The task was to find the pressure at which the lattice parameter a of Sc2GaPt8Sb (R3m) reached 5.231 Å, within 0.005 Å. This was determined with PBEsol calculations in VASP. The calculations could be set up at 0, 3, 6 and 12 GPa and at no other settings.

Run one was done at 0 GPa and gave 5.260 Å. Because pressure usually shortens the lattice parameters, and because the value so far was too high, the search continued with 6 GPa. This run gave 5.208 Å. By linear estimate from the two latest runs, the target lay near 3.3 GPa. The next run used 3 GPa and gave 5.233 Å. This satisfied the target value, 5.231 Å, within the tolerance. The search was stopped after three runs.